The target is a density of 4.08 g/cm³ for In2O3 (Pbcn), within 0.20 g/cm³. I varied the share of In replaced by Al and calculated each setting with PBE in VASP 6.6.1. The runs are limited to 0, 37.5, 62.5, 75 and 100 %.

The first run, at 37.5 %, gives 6.45 g/cm³. This is too high. I needed a second point to see the direction. At 75 % I get 5.12 g/cm³.

The change went the right way but fell short. Going on to 100 % gives 3.95 g/cm³. That result meets the target within the tolerance. No further runs are needed. By interpolation between the runs, 4.08 g/cm³ falls at about 97.2 %.